We're searching for the biaxial strain in the (001) plane that gives In2Si2O7 (C2/m) a band gap of 2.524 eV, plus or minus 0.010 eV, by running PBE in SIESTA at several settings. The set of possible runs is limited to -1, 0, +1 and +2 %.

We start at 0 % and get 2.448 eV. That's under the target, and a single run doesn't show the direction. So we try +1 %, and that gives 2.355 eV. A linear estimate from the last two points puts the target near -0.8 %. So we go to -1 %, the closest available setting, and get 2.525 eV. So the result falls within the tolerance, and the search is finished after three runs.